**Finding the pressure that gives ZnO (zinc blende) a target density**

The search looks for the pressure that brings the density of ZnO (zinc blende) to 5.79 g/cm³ within 0.01 g/cm³, using PBEsol calculations in Quantum ESPRESSO. Each run must use one of the following settings: 0, 1.5, 3 and 6 GPa.

Starting at 0 GPa, the result is 5.74 g/cm³.

The value is too low, and pressure raises the density. The next setting is therefore 3 GPa, with a result of 5.85 g/cm³.

The linear estimate from the last two runs is about 1.4 GPa. The next run uses the nearest available setting, 1.5 GPa, and gives 5.79 g/cm³.

With this result inside the tolerance, the search for 5.79 g/cm³ is complete.